We have 12 crystals that contain titanium and want one with a minimum direct gap of 2.372 eV, give or take 0.060 eV. The minimum direct gap is calculated with optB88-vdW, using VASP, for one crystal at a time. The following table gives the volume per atom for each candidate, as obtained in earlier calculations.

```json
[
  {"candidate": "Hf3TiO8 (P-43m)", "volume per atom (Å³)": 10.8},
  {"candidate": "Ba2ZrTiO6 (P4/mmm)", "volume per atom (Å³)": 14.1},
  {"candidate": "BaTiO3 (Amm2)", "volume per atom (Å³)": 13.3},
  {"candidate": "SrTiO3 (R3c)", "volume per atom (Å³)": 12.1},
  {"candidate": "CaTiO3 (R3c)", "volume per atom (Å³)": 11.5},
  {"candidate": "CdTiO3 (R3c)", "volume per atom (Å³)": 11.6},
  {"candidate": "TiO2 (I4_1/amd)", "volume per atom (Å³)": 11.6},
  {"candidate": "MgTiO3 (R3c)", "volume per atom (Å³)": 10.3},
  {"candidate": "TiPtSi (half-Heusler)", "volume per atom (Å³)": 17.1},
  {"candidate": "BaSrZrTiO6 (F-43m)", "volume per atom (Å³)": 13.5},
  {"candidate": "Ba2HfTiO6 (P4/mmm)", "volume per atom (Å³)": 13.9},
  {"candidate": "NaLaTi2O6 (P4/mmm)", "volume per atom (Å³)": 11.8}
]
```

The search is guided by a trend seen in earlier results for crystals that contain titanium, where a larger volume per atom mostly goes with a smaller minimum direct gap.

The first candidate is BaTiO3, and its minimum direct gap comes out as 2.601 eV.

That is too high, so we turn to a crystal with a larger volume per atom: Ba2ZrTiO6, with 14.1 Å³. It gives 1.960 eV.

Drawing a straight line through the two latest results, we expect the target at a volume per atom of about 13.6 Å³. We take BaSrZrTiO6, at 13.5 Å³, and obtain 2.403 eV.

That is within the tolerance, so this crystal is the one we wanted.